# Choosing thickness of a film with (11-20) faces to set the electron affinity of AlInSbAs (P3m1)

I search for the thickness of a film with (11-20) faces that brings the electron affinity of AlInSbAs (P3m1) to 3.89 eV ± 0.03 eV, calculating with HSE06 in the unnamed code. The settings I can compute are limited to 4.3, 8.6, 13 and 17.3 Å.

The first run, at 8.6 Å, gives 3.65 eV.

The value falls short of the target. With only one run I cannot tell which way to go, so I try 13 Å, which gives 3.89 eV. It matches the target of 3.89 eV within the tolerance. Search complete.